To find a band gap of 0.62 eV, within 0.10 eV, among 11 crystals that contain germanium, we evaluate the candidates one at a time with HSE03 in VASP 6.6.1. All calculations start from structures that PBE had already relaxed. We already know the mean atomic mass of every candidate and list it below.

| candidate | mean atomic mass (u) |
|---|---|
| Zn2GeSnN4 (Pc) | 47 |
| Si3Ge3N8 (R-3m) | 30 |
| GePb3S4 (P4/mmm) | 103 |
| GeSnO4 (Pnc2) | 43 |
| Hf2SiGeO8 (C2/m) | 49 |
| SiGe (P-3m1) | 50 |
| SiGe7 (P3m1) | 67 |
| Ti3Pt3SiGe2 (I-4m2) | 100 |
| Si2GeSn3 (P3m1) | 81 |
| Si3Ge5 (P-43m) | 56 |
| SiGe3O8 (Cc) | 31 |

The choice follows a trend from earlier results for crystals that contain germanium: those with a higher mean atomic mass mostly have a smaller band gap.

We begin with Hf2SiGeO8 and obtain 2.92 eV.

Since the value is too high, the search moves to Ti3Pt3SiGe2, whose mean atomic mass is higher at 100 u. Its result is 1.46 eV.

To bring the result down, the next candidate is GePb3S4, whose mean atomic mass of 103 u is higher. It gives 0.57 eV.

This meets the target of 0.62 eV, so this crystal is the one sought.